Biaxial strain in the (0001) plane needed for a given mean nearest-neighbour distance in BN (P6_3/mmc)

Search over biaxial strain in the (0001) plane for BN (P6_3/mmc). Target mean nearest-neighbour distance: 1.505 Å ± 0.003 Å. Method rVV10, program unnamed. The available settings are 0, +1.2, +2.4 and +3.6 %, and no others can be run.

At 0 % the result is 1.452 Å.

Current result: too low. Because stretching a crystal usually moves its atoms apart, +1.2 % is the setting to try next. The run gives 1.470 Å.

Straight-line estimate: +3.5 %. Next run at +3.6 %, the nearest available, returns 1.505 Å.

This is within tolerance of the target, so the search ends.